We want the pressure at which the volume per atom of VInSnC (P3m1) comes to 19.61 Å³, give or take 0.03 Å³, and we are finding it with PBE in Quantum ESPRESSO 7.5. For now, the set of settings we can run is limited to 0, 0.5, 1, 1.5 and 2 GPa.

The first run, at 0 GPa, gives 19.98 Å³. Our current value is too high, and pressure lowers the volume per atom. That tells us which side to search, so the next setting was 1 GPa, giving 19.63 Å³. We are now within the tolerance of the target, so no further runs are needed. In total the search took two runs.